Problem: at which strain along [001] under uniaxial stress does the uniaxial stress of Zn2HgTe3 (P1) reach 0.5 GPa, within 0.1 GPa? We answer this with SevenNet-l3i5+D3(BJ) calculations in SevenNet. Calculations are available only at the following settings: -2.4, -1.2, +1.2 and +2.4 %.

We begin at +2.4 % and obtain 1.0 GPa.

Recall that more stretching needs more tensile stress. The value so far being too high, the next run takes +1.2 %, and the result is 0.5 GPa. We have reached the target of 0.5 GPa within the tolerance, so we stop.